Biaxial strain in the (010) plane as a control on the density of Fe2Co3Ni6Pt (Pm)

This search looks for the biaxial strain in the (010) plane that brings the density of Fe2Co3Ni6Pt (Pm) to 10.627 g/cm³ within 0.020 g/cm³. All runs use PBEsol in VASP. Only the settings -2, -1, 0, +1 and +2 % were available for the runs.

With the setting at 0 %, the first result is 10.554 g/cm³.
With the value too low, the choice of the next setting follows from the fact that stretching a crystal usually lowers its density. It is -2 %, with a result of 10.727 g/cm³.
Linear estimation from the last two runs gives about -0.8 %. At -1 %, the closest setting available, the result is 10.638 g/cm³.
Here the target of 10.627 g/cm³ is met within the tolerance, after three runs in total.